To find the thickness of a film with (110) faces that gives HfSiO4 (I4_1/amd) a mean nearest-neighbour distance of 1.7299 Å (within 0.0005 Å), I ran a series of SevenNet-0+D3(BJ) calculations in SevenNet. Only the following settings can be run: 4.7, 7, 9.4 and 11.7 Å.

Starting at 11.7 Å, the calculation gives 1.7192 Å. The first run used a setting at one end of the range, and its value came out too low. That leaves only the settings on one side, so the next run uses 7 Å. It gives 1.7251 Å. The last step went the right way but not far enough, so the next run is at 4.7 Å, further on. It gives 1.7302 Å. That is within tolerance of the target, so the search stops here.